A value of the pressure is looked for at which the lattice parameter a of Cu5Au5Sn2 (P2) lies within 0.01 Å of 5.32 Å. The calculations are done in the unnamed plane-wave code with HSEsol. The choice of settings is limited, since a run can be set up only at 0, 2.5, 5, 7.5 and 10 GPa.

The first run is made at 0 GPa, and a value of 5.38 Å is obtained. A value that is too high has been obtained. As pressure usually shortens the lattice parameters, the next run is made at 5 GPa. This run yields 5.32 Å. The required accuracy has been reached, and the search is finished with two runs.